The aim is to find, among 10 crystals of three elements, one with a shear modulus of 23.5 GPa (tolerance 5.0 GPa). Each candidate is calculated in turn with PET-OMat-S in UPET 0.3.1. The table lists the volume per atom of each candidate, taken from earlier calculations.

```
candidate         volume per atom (Å³)
Mg4ZnPd (C2/m)                  18.639
TaW3Si8 (Immm)                  13.943
NiPt2Os (P4/mmm)                14.173
Ta8Ni3Pt (P422)                 16.179
HfV2C3 (Immm)                   10.199
Ru4Si3Ge (R3)                   13.611
TaNbW2 (P4mm)                   17.116
AlGa2As3 (Cm)                   23.722
CoCu4Ag (Cm)                    12.691
TlFe3S3 (P6_3/m)                19.152
```

Earlier results show that, for crystals of three elements, the shear modulus is mostly lower when the volume per atom is larger. This guides which candidate comes next. The first candidate is CoCu4Ag, with a shear modulus of 42.3 GPa. Since the value is too high, we pick NiPt2Os with its larger volume per atom (14.173 Å³) and obtain 107.2 GPa. The result for NiPt2Os moved away from the target, against the rule of thumb, so the volume per atom is not all that counts. The search continues. Since the value is too high, we pick TlFe3S3 with its larger volume per atom (19.152 Å³) and obtain 8.9 GPa. The last two results, joined by a straight line, suggest a volume per atom of roughly 18.412 Å³. The remaining candidate nearest to it, Mg4ZnPd at 18.639 Å³, yields 25.2 GPa. The target, 23.5 GPa, is met within tolerance, so the search ends with this crystal after four runs.